**Following the volume per atom of HfO2 (Pca2_1) as the strain along [010] under uniaxial stress changes, up to the target value**

For HfO2 (Pca2_1), where does the volume per atom hit 11.563 Å³, to within 0.008 Å³, as we vary the strain along [010] under uniaxial stress? We find out with vdW-DF in SIESTA 5.4.2. Now, runs can be done at -3, -2, -1 and 0 %, but not at any other setting.

First we try 0 %. That gives 11.670 Å³.

The value so far is too high, and since stretching a crystal usually gives it more volume, the next setting to try is -2 %, which gives 11.564 Å³. That is within the tolerance of the target, so the search stops here.